## How to find the strain along [0001] under uniaxial stress that gives SiC (R3m) a wanted mean nearest-neighbour distance

Our question is simple to state: what strain along [0001] under uniaxial stress brings the mean nearest-neighbour distance of SiC (R3m) to 1.899 Å, to within 0.001 Å? Calculations with PBE in VASP 6.6.1 will tell us. Runs are available at -0.75, 0, +0.75 and +1.5 % and at no other settings.

The first run, at 0 %, gives 1.895 Å. The value so far is too low. We know that stretching a crystal usually moves its atoms apart, so the next setting to try is +0.75 %. It gives 1.897 Å. A straight line through the last two runs reaches the target at about +1.50 %. The nearest available setting is +1.5 %, which gives 1.899 Å. This is close enough: +1.5 % gives 1.899 Å, so the target of 1.899 Å is met after three runs.

The table below lists every run described above, in the order in which it was made.

| strain (%) | mean nearest-neighbour distance (Å) |
|---|---|
| 0 | 1.895 |
| 0.75 | 1.897 |
| 1.5 | 1.899 |